**Finding the biaxial strain in the (001) plane at which NbAl3 (I4/mmm) reaches a target maximum zone-centre phonon frequency without LO shift**

At which biaxial strain in the (001) plane does the maximum zone-centre phonon frequency without LO shift of NbAl3 (I4/mmm) reach 327.63 cm⁻¹, within 2.00 cm⁻¹? This question is answered by calculations with PBEsol in GPAW 26.7.0. The setup permits calculations at 0, +0.75, +1.5 and +2.25 %, and no other values can be chosen.

A first calculation is made at 0 %. The result is 360.09 cm⁻¹.

An initial value above the target, obtained at the limit of the range, left settings on only one side to try. Next was +1.5 %: 338.29 cm⁻¹.

From the last two runs, a linear estimate gives about +2.23 %. The next run is made at +2.25 %, the setting closest to it, with the result 327.77 cm⁻¹.

With this value the target of 327.63 cm⁻¹ is met within the tolerance, and the search is finished.